AlAs (zinc blende): finding the share of Al replaced by Ga that gives a chosen density

This section determines the share of Al replaced by Ga at which AlAs (zinc blende) attains a density of 3.78 g/cm³, with a tolerance of 0.07 g/cm³. All runs use PBE in the unnamed code. Only the settings 0, 25, 50, 75 and 100 % can be computed.

We begin at 100 %. The result is 5.07 g/cm³. With the first run at the edge of the range and its value too high, one side of the range is closed. The next run is at 75 %. Its value is 4.70 g/cm³. The value moved toward the target without reaching it. We therefore go on to 25 %, which yields 3.97 g/cm³. The direction was right, but the step was too short. At 0 %, further along, the value is 3.60 g/cm³. The search therefore finds no suitable setting. The target of 3.78 g/cm³ lies between the results of the adjacent settings 0 % and 25 %. Both lie outside the tolerance. The closer one is 0 %, which yields 3.60 g/cm³. Interpolating linearly between the two gives about 12 %.